You want to know what biaxial strain in the (001) plane brings the minimum optical phonon frequency of SiO2 (rutile) to 206.4 cm⁻¹, give or take 0.8 cm⁻¹. I find out with PBEsol in VASP. I can run the calculations at -3, -1.5, 0 and +1.5 % and at no other settings.

The first run, at 0 %, gives 216.7 cm⁻¹. That is too high, and one run does not tell me which way to go, so I make a second run at -3 %. It gives 206.6 cm⁻¹. This lies within the tolerance, so I stop the search.